### Which biaxial strain in the (0001) plane gives ReMoSeS3 (P3m1) the required density of states near the Fermi level

PBE+D3(BJ) calculations in GPAW locate the biaxial strain in the (0001) plane that gives ReMoSeS3 (P3m1) a density of states near the Fermi level of 0.469 states/eV per atom, within 0.010 states/eV per atom. The available runs cover -1.5, 0, +1.5 and +3 % and no settings in between.

A first calculation at 0 % returns 0.407 states/eV per atom. That is too low, and one run does not show which way to go, so the second run uses +3 %. It gives 0.586 states/eV per atom.

A straight line through the last two runs reaches the target at about +1.0 %. The nearest available setting is +1.5 %, which gives 0.476 states/eV per atom. The result lies within the tolerance, which ends the search after three runs.

The table below gives the full sequence of runs, in the order in which we made them.

\begin{tabular}{lr}
\hline
strain (\%) & DOS within 0.2 eV of the Fermi level (states/eV per atom) \\
\hline
0 & 0.407 \\
3 & 0.586 \\
1.5 & 0.476 \\
\hline
\end{tabular}